The biaxial strain in its plane at which CdBr2 (single layer) reaches a target ionisation energy

This section records a search for the biaxial strain in its plane that brings the ionisation energy of CdBr2 (single layer) to 7.364 eV, with a tolerance of 0.006 eV. All runs use PBE in GPAW. Calculations are available only at the following settings: -0.75, 0, +0.75 and +1.5 %.

Starting at 0 %, the result is 7.291 eV. This is too low, and one run does not show which way to move, so a second run is made at +0.75 %. It gives 7.330 eV. Drawing a straight line through the last two results gives about +1.40 % for the target. The run is made at +1.5 %, the nearest available setting, and yields 7.363 eV. This value is acceptable, being within the tolerance, and the search concludes with three runs in all.